Which of the films with (10-10) faces that contain nitrogen has the wanted ionisation energy

Out of 9 films with (10-10) faces that contain nitrogen, we want one whose ionisation energy comes to 2.0 eV, with a tolerance of 0.1 eV. The ionisation energy is computed with r2SCAN in the unnamed code, one candidate after another. We start from the mean nearest-neighbour distance of each candidate, which earlier calculations provide. The table shows the values.

```
candidate	crystal structure	film	mean nearest-neighbour distance (Å)
Sc2InN3(10-10)	P-3m1	11.2 Å	2.13
CdCN2(10-10)	R-3m	6.1 Å	1.45
Al5GaN6(10-10)	P31m	14.1 Å	1.86
GaIn5N6(10-10)	P31m	5.2 Å	2.04
Mg3N2(10-10)	P6_3/mmc	12.0 Å	2.05
BN(10-10)	wurtzite	6.6 Å	1.42
AcN(10-10)	wurtzite	3.7 Å	2.41
In6PN5(10-10)	P31m	16.4 Å	2.17
Al3GaIn2N6(10-10)	–	9 Å, In at the surface	1.93
```

Earlier results for films with (10-10) faces that contain nitrogen show that those with a larger mean nearest-neighbour distance mostly have a lower ionisation energy. We use this to guide the choice.

The first candidate is Sc2InN3(10-10), and its ionisation energy comes out as 3.7 eV. We are above the target. The next crystal, AcN(10-10), has a larger mean nearest-neighbour distance (2.41 Å) and gives 1.9 eV. Its value is close enough to 2.0 eV, which makes it the crystal we wanted. The search took two runs.